Tuning the band gap of ZnS (P6_3mc) by share of Zn replaced by Cd

For ZnS (P6_3mc), the share of Zn replaced by Cd that gives a band gap of 1.5 eV, within 0.1 eV, is sought with PBEsol calculations in Quantum ESPRESSO. Only the settings 0, 37.5, 62.5, 87.5 and 100 % are available for runs.

Starting at 62.5 % gives 1.2 eV. Too low so far. With a single run the direction is unknown, so 0 % is tried next: 2.1 eV. On a straight line through the last two points, the target lies at about 42 %. A run at the nearest setting, 37.5 %, gives 1.5 eV. That is close enough to 1.5 eV, within tolerance, so no further run is made.